At what pressure does GeSnN2 (I-42d) reach a volume per atom of 13.245 Å³, within 0.080 Å³? I addressed this with a series of PBEsol calculations in VASP. Calculations can be carried out only at the following settings: 0, 4, 8 and 16 GPa.

The first run, at 16 GPa, gave 12.490 Å³.

Given that pressure lowers the volume per atom, and that the value so far was too low, the appropriate next setting was 4 GPa. At this setting I found 13.653 Å³.

The last two runs, joined by a straight line, point to about 8.2 GPa. At 8 GPa, the closest available setting, I obtained 13.213 Å³.

This is close enough to 13.245 Å³ to fall within the tolerance, so no further runs were needed.